Among 15 films that contain antimony, we looked for an ionisation energy of 5.5 eV, within 0.1 eV. The ionisation energy was computed with LDA in SIESTA 5.4.2 for one candidate at a time. All structures were first relaxed with PBE. Earlier calculations give the band gap of every candidate. These values are listed below.

| candidate | crystal structure | film | band gap (eV) |
|---|---|---|---|
| InSb(11-20) | wurtzite | 7.0 Å | 0.7 |
| GaAlSb2(010) | Cm | 11.0 Å | 0.6 |
| AlGa2SbAs2(010) | Cm | 4.2 Å | 1.5 |
| Ga2InSbAs2(11-20) | P3m1 | 6.4 Å | 0.3 |
| Bi2Sb2Te5Se(010) | Cm | 6.4 Å | 0.4 |
| Ga3SbAs2(010) | Imm2 | 18.8 Å | 0.3 |
| ZnCdSb4(110) | F222 | 4.6 Å | 0.2 |
| BaMg2Sb2(10-11) | P-3m1 | 11.2 Å | 0.8 |
| AlIn2SbAs2(100) | Imm2 | 4.4 Å | 1.3 |
| AlIn2Sb3(100) | I-4m2 | 9.2 Å | 0.8 |
| Al3Ga2Sb4As(100) | Imm2 | 4.3 Å | 0.8 |
| In5Sb2As3(100) | Imm2 | 9.0 Å | 0.7 |
| Ga3SbAsP(11-20) | P3m1 | 4.1 Å | 1.5 |
| AlGaInSb3(11-20) | P3m1 | 9.0 Å | 0.8 |
| Ga5SbAs2P2(11-20) | R3m | 4.1 Å | 1.6 |

The choice of candidates followed a trend from earlier results for films that contain antimony. In these, the band gap and the ionisation energy mostly rise together.

1. We began with AlGa2SbAs2(010), which gives 5.3 eV.
2. The result falls short of the target. Ga5SbAs2P2(11-20), with its larger band gap of 1.6 eV, gives 5.4 eV.

This is the crystal that was sought.